### Finding a crystal with a given work function among films with (101) faces that contain phosphorus

Here is a search problem. Which of these 9 films with (101) faces that contain phosphorus has a work function of 3.694 eV to within 0.030 eV? We answer it with Quantum ESPRESSO at the PBEsol level, one candidate after another. From earlier calculations we already know the mean nearest-neighbour distance of every candidate:

| candidate | crystal structure | film | mean nearest-neighbour distance (Å) |
|---|---|---|---|
| Zr4AuP(101) | P4/mcc | 4.1 Å | 2.6539 |
| LaRu2P2(101) | I4/mmm | 7.5 Å | 2.4547 |
| Ca3Co6As4P2(101) | – | 11 Å, P at the surface | 2.3495 |
| BaMn2AsP(101) | – | 7 Å, As at the surface | 2.4528 |
| TaP4(101) | P4/mmm | 8.1 Å | 2.2470 |
| BaMn2SbP(101) | – | 7 Å, Sb at the surface | 2.4789 |
| BaRu2P2(101) | I4/mmm | 11.4 Å | 2.4973 |
| SrCo2P2(101) | I4/mmm | 10.6 Å | 2.3278 |
| BaMn2P2(101) | – | 7 Å, P at the surface | 2.4169 |

To choose the next candidate, we use a trend from earlier results for films with (101) faces that contain phosphorus: where the mean nearest-neighbour distance is larger, the work function is mostly smaller. Our first calculation is for BaMn2P2(101), and it gives a work function of 3.959 eV. Since the result exceeds the target, the next candidate has a larger mean nearest-neighbour distance. This is BaRu2P2(101) (2.4973 Å), which gives 4.314 eV. The result for BaRu2P2(101) moved away from the target, against the rule of thumb. So the mean nearest-neighbour distance is not all that counts here. Since the result exceeds the target, the next candidate has a larger mean nearest-neighbour distance. This is Zr4AuP(101) (2.6539 Å), which gives 3.712 eV. The result is close enough, so the search can stop here with this crystal.